Question: which pressure brings the volume per atom of Bi2Te2S (R3m) to 27.69 Å³, within 0.10 Å³? Method: LDA in CP2K. The choice of setting is limited to 0, 1.5, 3 and 4.5 GPa.

The search starts at 1.5 GPa. The result there is 28.96 Å³. A value that is too high calls for a change of setting. It is known that pressure lowers the volume per atom. This points to 3 GPa. With 3 GPa, the value is 28.26 Å³. A linear estimate from the last two runs puts the target near 4.2 GPa. The run is made at 4.5 GPa, the closest available setting. The result is 27.65 Å³. This is within the tolerance of the target. The search ends.